At what biaxial strain in the (0001) plane does MgZn4S5 (R3m) have a density of 3.702 g/cm³, within 0.010 g/cm³? This is determined by calculation, using PET-OMAD-S in UPET 0.3.1. The settings that can be calculated are -1.5, 0, +1.5 and +3 %. Values in between cannot be run.

A first calculation at 0 % yields 3.731 g/cm³. It is known that stretching a crystal usually lowers its density. As the present value is too high, the next run uses +3 %, which returns 3.585 g/cm³.

With the target bracketed by 0 % and +3 %, the next run was made at +1.5 %: 3.656 g/cm³. Neither 0 % nor +1.5 % gives a result within tolerance, although the target of 3.702 g/cm³ lies between them and no setting sits between the two. The closer of the pair is 0 %, with 3.731 g/cm³. Interpolating linearly gives an estimate of about +0.6 %.